**Choosing the strain along [0001] under uniaxial stress that gives ZnBeS2 (P3m1) a wanted isotopically pure lattice thermal conductivity at 300 K**

This search concerns ZnBeS2 (P3m1) and its isotopically pure lattice thermal conductivity at 300 K. The target is 31.96 W/(m K), with a tolerance of 0.20 W/(m K). The setting to vary is the strain along [0001] under uniaxial stress, and the runs use PBEsol in VASP 6.6.1. Runs can be carried out at 0, +1, +2 and +3 % and at no other settings.

We begin with a run at 0 %. This gives 34.11 W/(m K). With the starting setting at the edge of what is available and its result above the target, the search can only proceed in one direction. It moves to +2 %, where the calculation returns 32.02 W/(m K). The result falls inside the tolerance. The search is complete.